We search 14 crystals that contain arsenic for a density of 5.0 g/cm³, within 0.2 g/cm³, running SevenNet-0 in SevenNet 0.13.0 for one candidate at a time. The mean atomic masses of all candidates are available beforehand and listed here:

| candidate | structure | mean atomic mass (u) |
|---|---|---|
| GaIn6As7 | R3m | 91.65 |
| AlGa2Sb2As | I-4m2 | 80.81 |
| Ta2AsP | P-6m2 | 116.95 |
| Sn2AsP | P4/mmm | 85.83 |
| LaPd2As2 | I4/mmm | 100.32 |
| Li3As | Fm-3m | 23.94 |
| Ga2BiAs | P3m1 | 105.84 |
| AlGa2As3 | Imm2 | 65.20 |
| ErMn2AlAs | I4mm | 75.81 |
| Ce2AsO2 | I4/mmm | 77.43 |
| InAs | wurtzite | 94.87 |
| Zr10Al3As3 | P-62m | 76.12 |
| AlAsO4 | P3_121 | 27.65 |
| GaAl3As4 | Pmm2 | 56.29 |

Among crystals that contain arsenic, a higher mean atomic mass has mostly gone with a higher density in earlier results, and this guides which candidate we try. For GaAl3As4, the first crystal calculated, the density is 4.0 g/cm³. The result is below the target, which points to a crystal with a higher mean atomic mass. For AlGa2As3, with a mean atomic mass of 65.20 u, the value obtained is 4.6 g/cm³. The linear estimate from the last two results points to a mean atomic mass near 71.14 u. The nearest remaining crystal is ErMn2AlAs (75.81 u), which gives 7.6 g/cm³. The search ends here without a match. Going by the results so far and the rule that guided the search, the crystal we want should have a mean atomic mass between 65.20 u and 75.81 u, but none of the untried candidates falls in that range. The closest result came from AlGa2As3, at 4.6 g/cm³.